**A target effective electron mass among crystals that contain oxygen**

Which of 11 crystals that contain oxygen reaches an effective electron mass of 0.4 mₑ, within 0.1 mₑ? We answer this with PBE in GPAW 26.7.0, calculating one candidate at a time.

Earlier calculations supply these values of the band gap for the candidates:

| candidate | band gap (eV) |
|---|---|
| Zn3TeO2 (Cmc2_1) | 0.39 |
| CaSc2HfO6 (P4/mmm) | 1.68 |
| TlCu7O4 (P2/m) | 0.53 |
| Na3BrO (Pm-3m) | 1.89 |
| CaO (rock salt) | 3.69 |
| ZnCdGeO4 (Pmma) | 0.60 |
| Na3CuO2 (R-3c) | 1.68 |
| LuYTa2O8 (P2) | 4.11 |
| YTaO4 (I4_1md) | 3.33 |
| LiBiO3 (R-3) | 1.26 |
| K3SO2 (P3) | 1.73 |

In earlier results, crystals that contain oxygen whose band gap is larger mostly show an effective electron mass that is larger. The choice of candidates relies on this.

The search begins with Zn3TeO2, which gives 0.1 mₑ. The result falls short of the target. We pick LiBiO3, with a larger band gap of 1.26 eV, and obtain 0.4 mₑ. With this result inside the tolerance, the search is complete.